This entry tracks a search over pressure for MoH3F3 (R3m). The target is a minimum direct gap of 4.82 eV within 0.01 eV, and each run uses HSE06+D3 in VASP 6.6.1. Runs can be done at 0, 4, 8 and 12 GPa only.

Run 1, at 0 GPa, comes out at 4.70 eV. With the starting run at the edge of the range and its value too low, all remaining candidates lie on one side. Result for 8 GPa: 4.79 eV.

The target should fall at about 10.7 GPa, going by a straight line through the last two runs. 12 GPa is the nearest available choice and gives 4.82 eV. Close enough to 4.82 eV. Done after three runs.